Worked example: finding the biaxial strain in the (001) plane at which NaCrO2 (C2/m) reaches a chosen band gap

We want the biaxial strain in the (001) plane that brings the band gap of NaCrO2 (C2/m) to 1.12 eV, with a tolerance of 0.02 eV. To find it, we run calculations with PBEsol in Quantum ESPRESSO 7.5 at several settings. Keep in mind that results can be obtained for -4.5, -3, -1.5 and 0 % only, so those are the settings we can check.

As a starting point we take 0 %, which gives 1.45 eV. We began at one end of the range and got a value above the target. The search can only continue in one direction now. Trying −3 % gives 1.25 eV. Using a linear estimate through the last two points gives about −4.9 %. The nearest setting is −4.5 %, and there the value is 1.13 eV. This meets the target of 1.12 eV within the tolerance, which took three runs in all.